## Selecting one of the crystals that contain selenium by its minimum direct gap

Which of 12 crystals that contain selenium has a minimum direct gap of 0.41 eV, within 0.05 eV? Candidates are calculated one at a time with PBEsol in FLEUR. Before these calculations, the structures were relaxed with PBE. The mean atomic mass is available for all candidates and appears in the following table.

```
candidate   structure  mean atomic mass (u)
SrAgSeF        P4/nmm                  73.4
CdPb2Se3        P-3m1                 127.3
Pb2SeS           Pmm2                 131.4
MgBeSe2        P6_3mc                  47.8
Pb2TeSe          P3m1                 155.2
TlBiSe2          R-3m                 142.8
SrCuBiSe3        Cmcm                  99.5
AlCuSiSe4         I-4                  62.1
MgZn3Se2S2       P3m1                  55.3
Zn2TeSe           R3m                  84.3
MgPb2SeS2        Imm2                  97.0
PbSe        rock salt                 143.1
```

Earlier results are available for crystals that contain selenium. They show that the minimum direct gap mostly falls as the mean atomic mass rises, so a higher mean atomic mass points to a smaller minimum direct gap. This guides the selection.

The search starts with MgZn3Se2S2, which gives 1.48 eV.

Since the value is too high, SrCuBiSe3 is taken next for its higher mean atomic mass of 99.5 u. The result is 1.12 eV.

Too high a result calls for a higher mean atomic mass. The candidate PbSe, at 143.1 u, gives 0.35 eV.

A straight line through the last two results puts the target at a mean atomic mass of about 139.7 u. Of the remaining candidates, TlBiSe2 comes nearest, with 142.8 u. It gives 0.17 eV.

The value for TlBiSe2 went the wrong way. This shows that the mean atomic mass is not the only factor. Since the value is too low, CdPb2Se3 is taken next for its lower mean atomic mass of 127.3 u. The result is 0.50 eV.

Drawing a straight line through the last two results gives a mean atomic mass near 131.5 u. Pb2SeS, with a mean atomic mass of 131.4 u, is the nearest candidate left and yields 0.38 eV.

The crystal therefore meets the target. No further candidates were examined.